## Pressure that gives Pb5Te4S (I4/mmm) the wanted density

The workflow varies the pressure for Pb5Te4S (I4/mmm). It stops when the calculated density is within 0.040 g/cm³ of 8.560 g/cm³. All runs use PET-MAD-S 1.6 in UPET. Only the settings 0, 1.5, 3 and 4.5 GPa are available for runs.

Run one uses 0 GPa. It yields 7.823 g/cm³. The current value is too low. It is known that pressure raises the density. The search therefore moves to 1.5 GPa, which gives 8.102 g/cm³. A straight line through the last two runs reaches the target at about 4.0 GPa. The nearest available setting is 4.5 GPa. The run at 4.5 GPa gives 8.581 g/cm³. With 8.581 g/cm³, the run at 4.5 GPa satisfies the target. No further runs are needed. The search used three runs.